Search over biaxial strain in the (0001) plane for a target mean nearest-neighbour distance in ZrTiN2 (R-3m)

This entry tracks a search over biaxial strain in the (0001) plane for ZrTiN2 (R-3m). The target is a mean nearest-neighbour distance of 2.1743 Å within 0.0020 Å, and each run uses SevenNet-0 in SevenNet. Runs can be done at -3.6, -2.4, -1.2 and 0 % only.

Starting point -2.4 % yields 2.1791 Å.

Current result is too high, and stretching a crystal usually moves its atoms apart. That points to -3.6 %, which comes out at 2.1699 Å.

Closing this search with no hit. Best result is 2.1699 Å from -3.6 %. The target, 2.1743 Å, falls between the results for the adjacent settings -3.6 % and -2.4 %, and a straight line between them would reach it near -3.0 %.